**Target volume per atom of ZrHf3WMoN6 (R3): scan in biaxial strain in the (0001) plane**

Calculations with the unnamed plane-wave code at the r2SCAN level are used to find the biaxial strain in the (0001) plane at which ZrHf3WMoN6 (R3) has a volume per atom of 11.33 Å³ ± 0.03 Å³. No runs are provided outside the set -1.2, 0, +1.2 and +2.4 %.

The search starts at -1.2 %, which gives 11.15 Å³.

The current value is too low. Since stretching a crystal usually gives it more volume, the next setting is 0 %, which gives 11.35 Å³. The result matches 11.33 Å³ within the tolerance. The search ends after two runs.